The search covers 11 crystals that contain nitrogen for a Young's modulus of 205 GPa ± 10 GPa. Each candidate is calculated separately with r2SCAN in VASP 6.6.1.

Earlier calculations give the formation energy for each candidate:

```
candidate  structure  formation energy (eV/atom)
CaMg2N2        P-3m1                      -1.026
Al2PN           P3m1                      -0.844
Ba3N        P6_3/mcm                      -0.479
Ti3GaN4        Pm-3m                      -1.415
In6AsN5         P31m                      -0.090
Hf3AlN          Cmcm                      -1.092
GaIn2N3         P3m1                      -0.230
ZrHf3N4        Pm-3m                      -1.981
Al2PN            R3m                      -0.831
HfPN3           Amm2                      -1.118
YSc4N5          I4/m                      -2.134
```

Among crystals that contain nitrogen, a higher formation energy has mostly gone with a lower Young's modulus in earlier results. The search uses this to choose candidates.

The first candidate is GaIn2N3, with a Young's modulus of 170 GPa. To raise the value, Ba3N (formation energy -0.479 eV/atom, so lower) is tried: 12 GPa. For Ba3N, the result departs from the target despite its formation energy. The search goes on. Ti3GaN4 follows, chosen for its lower formation energy of -1.415 eV/atom. Result: 369 GPa. A straight line through the last two results puts the target at a formation energy of about -0.985 eV/atom. Closest among those left is CaMg2N2 (-1.026 eV/atom), which gives 201 GPa. That meets the target within the tolerance. This crystal is the one sought, and the search ends here.